## A target minimum direct gap among crystals that contain sulfur

Search among 10 crystals that contain sulfur for one with a minimum direct gap of 0.835 eV, with a tolerance of 0.060 eV. The minimum direct gap of each candidate is calculated in turn, with AM05 in VASP 6.6.1.

Already available for every candidate is the mean atomic mass, listed here.

```
candidate  structure  mean atomic mass (u)
MgS         wurtzite                  28.2
GeS              R3m                  52.3
Ga2CuPS2       I-4m2                  49.7
AlAgS2          P3m1                  49.7
Pb3TeSeS        P3m1                 143.4
Pb3Te2S       I4/mmm                 151.5
GaCuS2         I-42d                  49.3
Cd6SeS5         P3m1                  76.1
Zn4TeSe2S         Pm                  72.4
CdPb2SeS2       P3m1                 111.7
```

Among crystals that contain sulfur, a higher mean atomic mass has mostly gone with a smaller minimum direct gap in earlier results, so the choice is made with that in mind.

1. A first calculation on Pb3Te2S returns 0.254 eV.
2. Too low. Next is CdPb2SeS2, which has a lower mean atomic mass (111.7 u), giving 0.600 eV.
3. A linear estimate from the last two results places the target near a mean atomic mass of 84.7 u. The closest remaining candidate is Cd6SeS5 (76.1 u), which gives 0.825 eV.

That matches the target within tolerance, and the search ends with this crystal.